Finding the pressure that gives W4SeS7 (P3m1) a chosen lattice parameter a

Our target is a lattice parameter a of 3.1980 Å for W4SeS7 (P3m1), with a tolerance of 0.0010 Å. The setting we vary is the pressure, and each run uses GFN1-xTB in tblite. The workflow can run calculations only at 0, 0.5, 1 and 2 GPa.

At 0 GPa, the first calculation gives 3.2092 Å. So far the result is too high, and pressure usually shortens the lattice parameters. The search therefore moves to 0.5 GPa, on the side that corrects this, and obtains 3.2034 Å. Fitting a straight line to the last two runs places the target at about 0.97 GPa. We take 1 GPa, the nearest available setting, which yields 3.1980 Å. That is close enough to 3.1980 Å to fall within the tolerance, and the search stops after three runs.